Out of 11 crystals of space group Cm, we look for a crystal whose band gap comes to 2.424 eV, allowing 0.050 eV. Its band gap is computed candidate by candidate with HSE06@PBE in GPAW 26.7.0. Before these calculations, the crystal structures had been relaxed with a different method, namely rev-vdW-DF2. The following table gives the known mean atomic mass of each candidate.

\begin{tabular}{lr}
\hline
candidate & mean atomic mass (u) \\
\hline
MgSn3O4 & 55.6 \\
SrSn3O4 & 63.5 \\
W2SeS3 & 90.5 \\
CaSn3O4 & 57.5 \\
ZnPb3O4 & 93.9 \\
GeSn3S4 & 69.6 \\
BaSn3O4 & 69.7 \\
Mo2Te3S & 101.1 \\
W4Te7S & 138.4 \\
MgGeSn2O4 & 49.8 \\
ZnGeO2 & 42.5 \\
\hline
\end{tabular}

In earlier results for crystals of space group Cm, a higher mean atomic mass has mostly been accompanied by a smaller band gap. We use this trend to decide which of the candidates to examine.

We start with GeSn3S4, for which the calculation gives 1.031 eV.

Being below the target, the result points toward a lower mean atomic mass, so we calculate ZnGeO2 (42.5 u) and find 2.927 eV.

The linear estimate based on the two most recent results is a mean atomic mass of about 49.7 u. MgGeSn2O4 comes closest among the remaining crystals, at 49.8 u, and gives 2.397 eV.

This is within the tolerance around the target of 2.424 eV, so the crystal sought has been found.